Our target is an effective electron mass of 0.39 mₑ, with a tolerance of 0.02 mₑ, somewhere among 12 crystals that contain nitrogen. We calculate the candidates one by one with GLLB-SC in GPAW. Before these calculations, the structures had been relaxed with PBEsol.

The table below lists the minimum direct gap of every candidate, as known from earlier calculations.

```
candidate    structure  minimum direct gap (eV)
Al2GaN3           P3m1                     4.81
GeSn5N8             Pm                     1.41
Al3BN4            C2/m                     4.95
Sr2BIN2           R-3m                     5.56
YGa4InN6          P3m1                     1.68
Zr3Si3N8          R-3m                     3.14
SiGe4SnN8          R3m                     3.21
HfSiGe4N8          R3m                     3.14
Ca2MgHgI2N2       Cmm2                     2.51
Zr3Si3N8            C2                     3.35
Ga3AlN4          I-42m                     3.82
Si3Ge3N8            Cc                     5.30
```

Among crystals that contain nitrogen, a larger minimum direct gap has mostly gone with a larger effective electron mass in earlier results, and the search uses this to choose the next candidate.

We start with Al3BN4, which gives 1.01 mₑ. The target lies below this result, so the search continues with YGa4InN6, which has a smaller minimum direct gap of 1.68 eV. It yields 0.18 mₑ. A linear estimate based on the last two results points to a minimum direct gap of about 2.51 eV. The nearest candidate still available is Ca2MgHgI2N2, with 2.51 eV. It gives 0.40 mₑ. That settles it after three runs: this crystal is the one we were looking for.